### Finding the biaxial strain in the (001) plane that gives IrWO5 (Amm2) the wanted strain normal to the plane

The question is simple to state: what biaxial strain in the (001) plane gives IrWO5 (Amm2) a strain normal to the plane of 0.3 %, to within 0.1 %? Calculations with rSCAN in VASP provide the answer. For this question, I am limited to -1.6, -0.8, +0.8 and +1.6 %.

The first run, at +0.8 %, gives -0.3 %. My result is too low at this point. Since a crystal that is stretched in a plane usually gets thinner across it, the next setting should be -0.8 %. It gives 0.3 %. This is within the tolerance, so the search ends here.